The objective was an effective hole mass of 0.5 mₑ, within 0.1 mₑ, from one of 8 crystals that contain lead. Candidates were calculated one after another in SIESTA with PBE. The crystal structures had been relaxed with LDA beforehand.

Previously calculated band gaps of the candidates are listed below.

<table>
<tr><th>candidate</th><th>band gap (eV)</th></tr>
<tr><td>ZrSnPb2O6 (R3m)</td><td>3.01</td></tr>
<tr><td>PbSnS2 (R3m)</td><td>0.74</td></tr>
<tr><td>HfSiGePbO8 (P-1)</td><td>1.29</td></tr>
<tr><td>Si5PbN8 (Pm)</td><td>1.84</td></tr>
<tr><td>HgPbS2 (R3m)</td><td>1.00</td></tr>
<tr><td>ZnPbS2 (R3m)</td><td>0.58</td></tr>
<tr><td>W2Pb3O9 (R-3c)</td><td>2.75</td></tr>
<tr><td>MgPbS2 (R3m)</td><td>1.19</td></tr>
</table>

Previous results for crystals that contain lead had shown that a larger band gap was mostly accompanied by a larger effective hole mass, and the next pick was based on this.

1. Run one was done for HgPbS2 and gave 0.7 mₑ.
2. With the result too high, the search moved to a smaller band gap: ZnPbS2 (0.58 eV), which gave 0.6 mₑ.

This crystal fulfilled the target, 0.5 mₑ, and the search ended after two runs.